You wanted to know what share of Sb replaced by Ge brings the maximum gap near the Fermi level of GaSb (zinc blende) to 0.645 eV, give or take 0.010 eV. I ran rSCAN calculations in VASP to find out. For the geometries, I used structures that had been relaxed with PBEsol beforehand. I should mention that I'm limited to 0, 6.25, 12.5 and 25 %, and runs at any other setting aren't possible.

At 12.5 %, the starting point, the result was 0.532 eV. Since the result is below the target and one run says nothing about the direction, I ran a second calculation at 6.25 %, which came to 0.510 eV.

That was the wrong direction. Going to the other side, at 25 %, gave 0.646 eV. That falls within the tolerance, so no further runs were needed.